Search among 8 crystals that contain caesium for an effective electron mass of 0.60 mₑ (tolerance 0.01 mₑ). Each candidate run separately, PBE in CP2K. Relaxation was done separately, with r2SCAN.

From earlier calculations, band gap is already available for each candidate:

| candidate | structure | band gap (eV) |
|---|---|---|
| Cs2InAgF6 | Fm-3m | 2.10 |
| Cs2PtC2 | P-3m1 | 1.18 |
| CsTlCl3 | Fm-3m | 0.98 |
| CsAlSiO4 | P6_3 | 4.86 |
| Cs2TiCl6 | Fm-3m | 2.25 |
| CsCu2I3 | Cmcm | 2.04 |
| Cs2SnCl6 | Fm-3m | 2.66 |
| CsCu2Cl3 | Cmcm | 1.77 |

For crystals that contain caesium, earlier results give a trend: where the band gap is larger, the effective electron mass is mostly larger. The choice of candidates follows this.

1. Began with Cs2PtC2, which gives 0.32 mₑ.
2. Below target, so larger band gap next: CsCu2Cl3, band gap 1.77 eV, gives 0.41 mₑ.
3. Estimate by straight line: band gap ≈ 3.02 eV. Next Cs2SnCl6 (2.66 eV): 0.60 mₑ.

This is the crystal sought. Search closed.